For Sb2Se3 (Pnma), the strain along [010] under uniaxial stress required to bring the volume per atom to 27.56 Å³, within 0.02 Å³, was established by a series of MACE-MPA-0+D3(BJ) calculations with MACE. The search is limited to the values -1.5, 0, +1.5 and +3 %, at which calculations can be performed.

A first run at +1.5 % gave 27.47 Å³. The value obtained so far was too low. Since stretching a crystal usually gives it more volume, the search moved to +3 %, which gave 27.57 Å³. This result agrees with the target within the tolerance, so that no further runs were required.